### Search for the share of O replaced by S that gives MgAl2O4 (Cmcm) the wanted lattice parameter a

Using the unnamed code with PBEsol, a series of runs for MgAl2O4 (Cmcm) was made to locate the share of O replaced by S that gives a lattice parameter a of 2.836 Å to within 0.005 Å. At 0, 2.5, 4.17 and 6.25 %, and at no other setting, runs could be performed.

The first run, at 0 %, gives 2.784 Å. Here the opening run sat at a limit of the range and came out too low. The search therefore turns to the remaining side, where 4.17 % gives 2.839 Å. With this value inside the tolerance, the search is complete. By interpolation, the setting that gives exactly 2.836 Å is close to 3.94 %.